Finding the thickness of a film with (11-20) faces at which FeCo (WC type) reaches a target surface energy

At which thickness of a film with (11-20) faces does the surface energy of FeCo (WC type) reach 2.074 J/m², within 0.005 J/m²? Calculations with PBE in VASP answer this. Runs can only be done at 5, 6.2, 7.5 and 8.7 Å. Nothing in between is available.

A first run at 8.7 Å gives a value of 1.947 J/m². Run 1 was at an end of the available range. The value was too low. The search continues on the one remaining side. Setting 6.2 Å gives 2.060 J/m².

The value moved toward the target without reaching it. Going further, to 5 Å, gives 2.073 J/m². That is close enough to the target of 2.074 J/m², so the search stops here after three runs.